Candidates: 9 crystals that contain palladium. Target density of states near the Fermi level: 0.19 states/eV per atom, within 0.02 states/eV per atom. Method: vdW-DF3-opt2 in Quantum ESPRESSO, one candidate at a time. Structure relaxation used a different method: r2SCAN.

Each candidate's mean atomic mass is listed below. No calculation is needed for it.

```
candidate	mean atomic mass (u)
BaPdS2O (Cmcm)	64.8
TaPdSi (P-62m)	105.2
ZnPdO2 (R-3m)	50.9
Pd4Mo (I4/m)	104.3
TaPd3 (P6_3/mmc)	125.1
CoPdO2 (R-3m)	49.3
ZrPdSi (P-62m)	75.2
SrPdS2O (Cmcm)	54.8
CuPd (CsCl type)	85.0
```

Among crystals that contain palladium, a higher mean atomic mass mostly goes with a higher density of states near the Fermi level. Earlier results show this. The choice of candidate follows it.

Candidate one is BaPdS2O. Result: 0.49 states/eV per atom. The result is too high. Next is CoPdO2, with a lower mean atomic mass (49.3 u). It gives 0.18 states/eV per atom. This is the crystal sought. The search ends.